Finding the biaxial strain in the (010) plane that gives CaZrO3 (Cm) a desired mean nearest-neighbour distance

We next determine the biaxial strain in the (010) plane that gives CaZrO3 (Cm) a mean nearest-neighbour distance of 2.0839 Å, within 0.0004 Å, through a series of r2SCAN calculations in VASP. Runs are available at -2.4, -1.6, -0.8 and 0 % and at no other settings.

At 0 %, the starting point, the result is 2.0927 Å. The value so far is too high. Since stretching a crystal usually moves its atoms apart, the next run moved to -0.8 %, which gave 2.0907 Å.

Since the previous step had not gone far enough, we moved further in the same direction, to -1.6 %, which gives 2.0875 Å. A straight line through the last two runs reaches the target at about -2.50 %. The nearest available setting is -2.4 %, which gives 2.0840 Å. This is close enough to 2.0839 Å to satisfy the tolerance, and the search stops at this point.